# Finding the biaxial strain in the (100) plane that gives Al3InPd2 (Fmm2) the wanted density

For Al3InPd2 (Fmm2), we want the biaxial strain in the (100) plane at which its density equals 6.782 g/cm³ within 0.010 g/cm³. Runs with PBEsol in GPAW settle this. Calculations were possible only at -2, -1, 0, +1 and +2 %.

We start at 0 %, which gives 6.685 g/cm³. The value so far is too low. Since stretching a crystal usually lowers its density, the next setting should lie on the side that corrects this, so we try −2 %, which gives 6.784 g/cm³. The result is within the tolerance, so the search is complete after two runs in total.